**Searching among crystals that contain arsenic for a target bulk modulus**

Goal: find which of 11 crystals that contain arsenic has a bulk modulus of 36.2 GPa, within 4.0 GPa. We calculate the bulk modulus one candidate at a time with PBE in the unnamed code. Each candidate's mean nearest-neighbour distance is known from previous calculations and listed below.

```
candidate     structure  mean nearest-neighbour distance (Å)
Al2Ga2AsP3          R3m                                2.396
Ga3InAs2P2         Fmm2                                2.444
In6Sb2AsP3         P31m                                2.645
AlAs           wurtzite                                2.478
Al3As2P           I-4m2                                2.438
MoSiAs           P4/nmm                                2.570
Ba2Cd2BiAsF2       P4mm                                2.787
Ta2AsP             Imm2                                2.559
In3AsN2            P3m1                                2.262
In4SbAsP2          Amm2                                2.641
GaIn5As6             Cm                                2.599
```

The choice is guided by earlier results for crystals that contain arsenic, where a larger mean nearest-neighbour distance mostly came with a lower bulk modulus.

The first run is Al3As2P, giving 72.2 GPa. Too high, so we chose MoSiAs, with a larger mean nearest-neighbour distance of 2.570 Å. It gives 159.2 GPa. Not what the rule of thumb predicted: MoSiAs is further off. Mean nearest-neighbour distance isn't everything here. On to the next. Since the value exceeds the target, the next candidate is Ba2Cd2BiAsF2, whose mean nearest-neighbour distance is larger at 2.787 Å. Its result is 38.9 GPa. So this crystal is the one the search was after. Done after three runs.